There are 11 crystals that contain selenium to choose from. The aim is a minimum direct gap of 3.529 eV, within 0.100 eV. Candidates are calculated one after the other with revTPSS in VASP 6.6.1.

The table below gives the mean nearest-neighbour distance of each candidate, taken from earlier calculations.

```
candidate   structure  mean nearest-neighbour distance (Å)
CdSe         wurtzite                                 2.66
Sr4SeS3         Pm-3m                                 3.05
Ge4SnTe4Se         Cm                                 2.80
VTl3Se4         I-43m                                 2.62
MgPbTeSe         P3m1                                 2.78
BeSe         P4_2/mnm                                 2.22
Cd2SeS           P3m1                                 2.59
Pb4Se3S        P4/mmm                                 3.03
MgCdSe2          P3m1                                 2.61
Pb3TeSe2         Immm                                 3.08
Mg4Se3S           R3m                                 2.53
```

Among crystals that contain selenium, a larger mean nearest-neighbour distance mostly goes with a smaller minimum direct gap. We use this to guide the search.

The search starts with VTl3Se4, which gives 1.614 eV. This is too low. The next candidate should have a smaller mean nearest-neighbour distance. We take BeSe, with a mean nearest-neighbour distance of 2.22 Å. It gives 3.552 eV. The result matches the target of 3.529 eV. This crystal is the one sought.